Search over biaxial strain in the (10-10) plane for a set volume per atom of ZrHfNbN3 (P3m1)

The volume per atom of ZrHfNbN3 (P3m1) should come to 12.009 Å³ (tolerance 0.020 Å³). The biaxial strain in the (10-10) plane is varied, and each setting is calculated with PET-MAD-S 1.6 in UPET. We can set up runs at 0, +1.2, +2.4 and +3.6 % and at no other setting.

Starting at 0 %, the calculation gives 11.559 Å³.

So far the value is too low. Known from physics: stretching a crystal usually gives it more volume. Next run uses +2.4 % and gives 11.862 Å³.

A straight line through the last two runs reaches the target at about +3.6 %. The nearest available setting is +3.6 %, which gives 12.019 Å³.

That is within the tolerance of the target, so the search stops here.